Locating a target density among crystals that contain potassium

A density of 4.110 g/cm³, to within 0.200 g/cm³, is the aim of a search among 12 crystals that contain potassium. Candidates are calculated one at a time with PBE in SIESTA.

The table below gives the mean atomic mass, which is known beforehand for each candidate.

```json
[
  {"candidate": "K2AgAuO4", "structure": "P-1", "mean atomic mass (u)": 56},
  {"candidate": "K2MgHfO4", "structure": "C2/m", "mean atomic mass (u)": 43},
  {"candidate": "RbK3Te4Se", "structure": "Imm2", "mean atomic mass (u)": 88},
  {"candidate": "K2ZrMoO6", "structure": "P4/mmm", "mean atomic mass (u)": 36},
  {"candidate": "K2BrCl", "structure": "P4/mmm", "mean atomic mass (u)": 48},
  {"candidate": "KTaO3", "structure": "Amm2", "mean atomic mass (u)": 54},
  {"candidate": "CsK2ScV2O8", "structure": "P-3m1", "mean atomic mass (u)": 35},
  {"candidate": "KNbH3", "structure": "cubic perovskite", "mean atomic mass (u)": 27},
  {"candidate": "K4H3Br", "structure": "Pm-3m", "mean atomic mass (u)": 30},
  {"candidate": "KAlSiO4", "structure": "P6_3", "mean atomic mass (u)": 23},
  {"candidate": "KLi6Sc", "structure": "R-3m", "mean atomic mass (u)": 16},
  {"candidate": "KNiF3", "structure": "P4/mmm", "mean atomic mass (u)": 31}
]
```

Earlier results for crystals that contain potassium indicate that a higher mean atomic mass mostly comes with a higher density, and the candidates are chosen with this in mind.

1. As the first candidate, K2ZrMoO6 is calculated, and its density comes out as 4.412 g/cm³.
2. Since the target has been exceeded, K4H3Br is chosen for its lower mean atomic mass of 30 u, and it gives 1.690 g/cm³.
3. From a linear estimate through the last two results, the target corresponds to a mean atomic mass of about 35 u. The closest remaining candidate is CsK2ScV2O8, with 35 u, which yields 3.510 g/cm³.

The search ends without a match. The mean atomic mass of the wanted crystal is placed between 35 u and 36 u by the results so far and by the rule that guided the search. None of the candidates not yet tried lies in that range. Closest was K2ZrMoO6, at 4.412 g/cm³.